The search is among 14 crystals of space group Cm. The target is a minimum optical phonon frequency of 96 cm⁻¹, within 6 cm⁻¹. Calculations are made singly, with PBE in VASP. Earlier work provides mean nearest-neighbour distance for each candidate, as listed in the following table.

```
candidate,mean nearest-neighbour distance (Å)
CuAg2TeS3Br,2.4106
In2SiGeO7,1.7746
Al3Ga3As2N4,2.0487
BiSbTe2Se,2.9833
ScAl2GaN4,1.9342
YSc2AlN4,2.1502
CuAg2TeS3I,2.4446
ZnCd2Te3,2.7556
Al3SbAsP,2.4618
CuAu2TeS3I,2.3807
GaIn4Sb5,2.8027
Ga3Sn,2.6023
BiSb3Te3Se3,2.9071
CuAg2TeS3Cl,2.3877
```

The choice is guided by earlier results for crystals of space group Cm. In these, a larger mean nearest-neighbour distance mostly went with a lower minimum optical phonon frequency. For GaIn4Sb5, taken first, a minimum optical phonon frequency of 34 cm⁻¹ is found. This is too low. So a crystal with a smaller mean nearest-neighbour distance is taken next: CuAu2TeS3I, with 2.3807 Å. It gives 12 cm⁻¹. The rule of thumb fails for CuAu2TeS3I. Its result lies further from the target. The mean nearest-neighbour distance alone is not enough. The search proceeds. To bring the result up, we take a crystal with a smaller mean nearest-neighbour distance, namely In2SiGeO7 at 1.7746 Å. Its result is 96 cm⁻¹. The crystal sought has therefore been found.